# MnCoNiPd (Pmm2): finding the biaxial strain in the (100) plane that gives a chosen volume per atom

For MnCoNiPd (Pmm2), the volume per atom depends on the biaxial strain in the (100) plane. Runs with PBEsol in the unnamed code are used to find where it equals 12.44 Å³, within 0.02 Å³. Only the settings 0, +0.75, +1.5 and +2.25 % can be computed.

At 0 %, the calculation yields 12.19 Å³. At this stage the value is too low. Because stretching a crystal usually gives it more volume, the search moves to +0.75 %. The result is 12.32 Å³. The last two runs define a straight line. It meets the target at roughly +1.44 %, so the next run is at +1.5 %. The value is 12.45 Å³. This lies within the tolerance. The search ends here.